### Screening of crystals that contain gallium by bulk modulus

The aim is to identify which of 14 crystals that contain gallium has a bulk modulus of 119.22 GPa within 5.00 GPa. Candidates are calculated one after another with SevenNet-l3i5 in SevenNet.

The volume per atom of each candidate, known from earlier calculations, is listed below.

| candidate | structure | volume per atom (Å³) |
|---|---|---|
| LuGa2InO6 | Cm | 12.5 |
| Al2GaSb2As | Cm | 28.0 |
| YSc4GaN6 | C2 | 11.9 |
| YScGaN3 | Cm | 14.4 |
| Ga2Ru | P4/mmm | 17.1 |
| Li4Mg2GaAu | R3m | 17.4 |
| Ga2CdGeN4 | I-4 | 12.6 |
| Sr6GaBiO2 | P4/mmm | 28.0 |
| ZnGa4CdO8 | F-43m | 11.4 |
| ScGaSnO5 | P2/m | 12.9 |
| Cs2AlGaS4 | C2 | 32.9 |
| YGaCu2O4 | Imm2 | 13.5 |
| Sc2GaInS6 | R3 | 21.2 |
| Ga3In3Te5Se | Pm | 28.2 |

The choice of candidates is guided by earlier results for crystals that contain gallium, in which a larger volume per atom mostly goes with a lower bulk modulus.

The calculation of ScGaSnO5 is carried out first and gives 136.19 GPa.

The last result exceeds the target. A candidate with a larger volume per atom is therefore calculated: YScGaN3 (14.4 Å³), which yields 122.65 GPa.

This is within the tolerance around the target of 119.22 GPa, so this crystal is the one sought. The search is ended after two runs.